This section determines the shear strain between [110] and [001] that brings the band gap of SrTiO3 (I4/mcm) to 1.830 eV within 0.004 eV. The calculations use LDA in GPAW. A relaxation with PBEsol precedes these calculations and fixes the crystal structures. We can run the calculation only at 0, +1.5, +3 and +4.5 %.

The search opens with a run at 0 %. It yields 1.912 eV. With the first run at the outermost setting and its value too high, all remaining settings lie on a single side. The calculation therefore continues with +3 %, which yields 1.873 eV.

The direction is correct, yet the step falls short. The next run, at +4.5 %, lies further on and yields 1.830 eV. The value falls within the tolerance, which concludes the search.